# Finding the pressure that gives CdPbS2 (P3m1) the wanted lattice parameter c

Using VASP with PBE, I searched for the pressure at which the lattice parameter c of CdPbS2 (P3m1) comes to 7.7838 Å, within 0.0060 Å. For this check, the available settings are 0, 1, 2, 3 and 4 GPa, so the answer has to come from one of those.

Starting point 4 GPa, result 7.7139 Å. The value so far is too low. Since pressure usually shortens the lattice parameters, the next run goes to 3 GPa, which gives 7.7294 Å. A linear estimate gives about −0.5 GPa. The closest available setting is 0 GPa, with 7.8382 Å.

The target lies between the results at 0 GPa and 3 GPa, so next is 2 GPa, between them. It gives 7.7549 Å. A straight line through the last two runs reaches the target at about 1.3 GPa. The nearest available setting is 1 GPa, which gives 7.7875 Å. So 1 GPa it is, with 7.7875 Å, close enough to 7.7838 Å. That took five runs.